Using r2SCAN in VASP 6.6.1, candidates from 10 crystals of space group P3m1 that contain oxygen are calculated one after the other until one has a band gap within 0.20 eV of 3.91 eV. Formation energies for each candidate, from earlier calculations:

```
candidate	formation energy (eV/atom)
Zn2HgO3	-1.13
Lu2YSc3O9	-3.78
CdGeCO	0.42
La2Lu2Y2O9	-3.77
Y3ScO6	-3.83
LaTiO3	-3.19
ZrHfGeO6	-2.87
Ga2CO	-0.59
ScCdCuO3	-1.93
Mg3Zn2CdO6	-2.18
```

Previous data on crystals of space group P3m1 that contain oxygen link a higher formation energy to a smaller band gap in most cases, and that steers which candidate comes next. LaTiO3 is calculated first and gives 0.00 eV. Below target, so the next pick is Y3ScO6, whose formation energy, -3.83 eV/atom, is lower. Result: 4.13 eV. The linear estimate from the last two results is a formation energy of about -3.80 eV/atom. Of the crystals left, Lu2YSc3O9, at -3.78 eV/atom, is nearest, and it gives 3.84 eV. That matches the target within tolerance, and the search ends with this crystal.